To find where the volume per atom of NbMo3S8 (Imm2) equals 17.146 Å³ within 0.010 Å³, we vary the strain along [100] under uniaxial stress and calculate each setting with GFN1-xTB in tblite 0.8.0. We compute this quantity only at -2.4, -1.6, -0.8 and 0 %.

A first calculation at 0 % gives 17.325 Å³.

The value so far is too high. Since stretching a crystal usually gives it more volume, the next run uses -1.6 %, which gives 17.143 Å³. This result lies within the tolerance, and the search ends.